## Target minimum direct gap of Ba2TiSnO6 (P4/mmm): scan over strain along [100] under uniaxial stress

At which strain along [100] under uniaxial stress does the minimum direct gap of Ba2TiSnO6 (P4/mmm) come to 2.898 eV, within 0.010 eV? Runs with TPSS in VASP were made to find out. The structures used here came from an earlier relaxation with PBEsol. Only the settings 0, +1, +2 and +3 % were available for the runs.

The search began at 0 %, which gave 2.995 eV. With the first run already at the end of the available settings and its result too high, only one side was left to search. The run at +2 % followed and gave 2.923 eV. From the last two runs, a linear estimate pointed to about +2.7 %. At +3 %, the nearest setting available, the result was 2.870 eV. No setting met the tolerance. The target of 2.898 eV lay between the results for the neighbouring settings +2 % and +3 %, but neither was close enough. The closer of the two was +2 %, with 2.923 eV. A straight line between the two results reached the target at about +2.5 %.